## Locating the biaxial strain in the (0001) plane at which AlB3P2N2 (P3m1) reached the desired volume per atom

In this section, the biaxial strain in the (0001) plane was sought at which the volume per atom of AlB3P2N2 (P3m1) reached 10.98 Å³ to within 0.04 Å³. The runs were made with GFN1-xTB in tblite 0.8.0. Calculations could be performed at -2.4, -1.2, 0, +1.2 and +2.4 %, and at these settings alone.

At 0 %, the first calculation yielded 10.78 Å³. So far the result had been too low. It is known that stretching a crystal usually gives it more volume. The search therefore moved to +1.2 %, and this gave 10.98 Å³. The result was therefore close enough to the target of 10.98 Å³, and no further runs were made.